**Screening films with (110) faces by surface energy**

Among 8 films with (110) faces, we seek one with a surface energy of 0.730 J/m², allowing a deviation of 0.010 J/m². Each candidate is calculated separately with CHGNet 0.3.0+D3(BJ), using the chgnet package. Earlier calculations supply the mean nearest-neighbour distance of the candidates, and the table below gathers these values.

| candidate | crystal structure | film | mean nearest-neighbour distance (Å) |
|---|---|---|---|
| LiAgTe(110) | half-Heusler | 6.9 Å | 2.75 |
| BeSe(110) | zinc blende | 9.0 Å | 2.15 |
| MgSiAs2(110) | I-42d | 8.4 Å | 2.38 |
| ZnSe(110) | zinc blende | 8.0 Å | 2.42 |
| GaP(110) | zinc blende | 5.8 Å | 2.33 |
| AlSb(110) | zinc blende | 8.7 Å | 2.62 |
| Sc2Si2O7(110) | C2/m | 10.1 Å | 1.71 |
| TaBiO4(110) | I4_1/amd | 10.6 Å | 1.93 |

Since earlier results for films with (110) faces show that those with a larger mean nearest-neighbour distance mostly have a lower surface energy, the mean nearest-neighbour distance served as a guide in choosing the next candidate.

The search starts with Sc2Si2O7(110), whose surface energy comes out at 0.916 J/m². Being above the target, this calls for a larger mean nearest-neighbour distance. The next candidate is therefore BeSe(110), whose mean nearest-neighbour distance of 2.15 Å leads to 0.720 J/m². That result matches the target of 0.730 J/m², so this crystal is the one that was sought.